The question is which of 16 crystals of three elements has an elastic constant C13 of 75.58 GPa, within 4.00 GPa. The elastic constant C13 is calculated with SevenNet-l3i5+D3(BJ) in SevenNet, one candidate at a time. The table below lists the mean nearest-neighbour distance of each candidate. These values come from earlier calculations.

| candidate | structure | mean nearest-neighbour distance (Å) |
|---|---|---|
| Sc3SbO6 | R3 | 2.094 |
| Ga3InS4 | P3m1 | 2.390 |
| Si4GeC5 | R3m | 1.891 |
| BaZrO3 | I4/mcm | 2.271 |
| Ca2I3Br | P3m1 | 3.046 |
| Pt2SnS6 | P-31m | 2.428 |
| Cs3RbO2 | R-3m | 2.816 |
| GaIn4N5 | I-4 | 2.068 |
| LiGaSe2 | I-42d | 2.439 |
| AlIn3N4 | P3m1 | 2.058 |
| Ga3In2N5 | R3m | 2.004 |
| InAlSb2 | I-42d | 2.706 |
| GeSeS | P3m1 | 2.473 |
| Ga4Se3S | P3m1 | 2.437 |
| HfSi5C6 | P3m1 | 1.904 |
| La5ScO9 | R3 | 2.269 |

The choice of candidate relies on earlier results for crystals of three elements. In those results, the elastic constant C13 is mostly lower where the mean nearest-neighbour distance is larger.

Candidate one is Ga3In2N5. Its calculated elastic constant C13 is 84.83 GPa. The value is too high. The next crystal, Sc3SbO6, has a larger mean nearest-neighbour distance of 2.094 Å. The result is 75.55 GPa. This crystal reaches 75.58 GPa within the tolerance. The search stops here.